Which crystal should we pick? The candidates are 10 crystals of space group R3m. The goal is a minimum optical phonon frequency of 99.1 cm⁻¹, within 3.0 cm⁻¹. We compute the minimum optical phonon frequency of each candidate separately, with PET-OMat-S in UPET. We already know the mean nearest-neighbour distance of every candidate from earlier calculations. Here they are.

```
candidate  mean nearest-neighbour distance (Å)
ZnAlAsS                                   2.38
Nb4CrCN4                                  2.17
B2PN                                      1.69
MgHgSe2                                   2.63
Cd2TeSe                                   2.73
AuSnTeSe                                  2.89
Hg5TeSeS3                                 2.64
Co2Ni3Cu2                                 2.48
In4AuSb5                                  2.82
AlGa4P5                                   2.38
```

We can use a trend seen in crystals of space group R3m. Those with a larger mean nearest-neighbour distance mostly have a lower minimum optical phonon frequency.

The first candidate is Cd2TeSe. Its minimum optical phonon frequency comes out at 31.1 cm⁻¹.

With the result below the target, the search moved to ZnAlAsS, whose mean nearest-neighbour distance is smaller at 2.38 Å, and obtained 69.4 cm⁻¹.

From a straight line through the last two results, we expect the target near a mean nearest-neighbour distance of 2.11 Å. Among those left, Nb4CrCN4 is nearest, with 2.17 Å. There we get 83.4 cm⁻¹.

To bring the value up, the next candidate has a smaller mean nearest-neighbour distance: B2PN (1.69 Å). The result is 292.6 cm⁻¹.

The search is over, and it found no match. Keep in mind what the rule told us. The wanted mean nearest-neighbour distance lies between 1.69 Å and 2.17 Å. Every untried candidate falls outside this range. For reference, Nb4CrCN4 gave the closest result, 83.4 cm⁻¹.